Selecting from crystals that contain hafnium by formation energy

Target: a formation energy of -3.4893 eV/atom, tolerance 0.1000 eV/atom, among 12 crystals that contain hafnium. The calculations use r2SCAN in VASP and treat one candidate at a time.

Each candidate already has a calculated mean nearest-neighbour distance. The values are these:

| candidate | mean nearest-neighbour distance (Å) |
|---|---|
| HfTaGe (I4/mmm) | 2.75 |
| HfTaMo2 (P4/mmm) | 2.81 |
| HfPtSi (half-Heusler) | 2.63 |
| Hf4Nb3C7 (C2/m) | 2.27 |
| HfTa2Nb2C5 (R3m) | 2.24 |
| ZrHfTi2S8 (C222) | 2.44 |
| Hf3Ge4Sn (P-43m) | 2.64 |
| HfNb2NiSi4 (Pm) | 2.42 |
| ZrHfSn2O6 (P4/mmm) | 2.23 |
| HfTi3Si4 (P2_1/m) | 2.50 |
| ZrHf2VO8 (Cmmm) | 2.00 |
| Hf3V3C4 (P3m1) | 2.12 |

Earlier results on crystals that contain hafnium guide the selection. Where the mean nearest-neighbour distance is larger, the formation energy is mostly higher as well. The candidate Hf3V3C4 goes first and gives -0.6138 eV/atom. The result exceeds the target. We move to a smaller mean nearest-neighbour distance and pick ZrHf2VO8 (2.00 Å), which gives -3.4968 eV/atom. The value falls within the tolerance, which makes this the crystal the search looks for.